We want the strain along [100] under uniaxial stress at which the transverse strain of SnPb2Se2S (Immm) reaches −0.5 %, within 0.1 %, and we find it with PBEsol calculations in VASP 6.6.1. We can only run calculations at -1.5, -0.75, +0.75 and +1.5 %, so those are the settings we have to work with.

At −0.75 %, our first calculation gives 0.2 %.

Right now we are too high. Here the physics helps: a crystal that is stretched in one direction usually shrinks across it. That points us to +1.5 %, which gives −0.5 %. That is within the tolerance, so we stop here after two runs.